The target here is a density of 5.760 g/cm³ for HfS2 (Fd-3m), accepted within 0.020 g/cm³. Runs at different values of the biaxial strain in the (111) plane are calculated with PET-MAD-S 1.6+D3(BJ) in UPET until one meets it. No run can be made at settings other than -2, -1, 0, +1 and +2 %.

The first run, at 0 %, gives 5.938 g/cm³.

The current result is too high. Since stretching a crystal usually lowers its density, the next setting is chosen on the side that corrects this, which is +2 %. It gives 5.758 g/cm³. The search is complete after two runs, because this value is within the tolerance.